### Share of Se replaced by S as a control parameter for the formation energy of AlAgSe2 (I-42d)

At which share of Se replaced by S does the formation energy of AlAgSe2 (I-42d) come to −0.88 eV/atom, within 0.01 eV/atom? This is determined from HSE06 calculations carried out in the unnamed plane-wave code. Only the settings 0, 25, 50, 75 and 100 % are accessible to the calculations.

A first calculation at 25 % gives −0.80 eV/atom.

The first result lies above the target, but the direction in which to proceed cannot be inferred from one run. At 0 %, the value is −0.77 eV/atom.

The straight line through the two most recent results meets the target at roughly 92 %. At 100 %, the nearest setting that can be used, the calculation gives −0.91 eV/atom.

From a linear estimate based on the last two runs, the target lies at about 79 %. The next run is therefore made at 75 %, the nearest available setting, and gives −0.87 eV/atom.

The target, −0.88 eV/atom, is thus reached within the tolerance after four runs.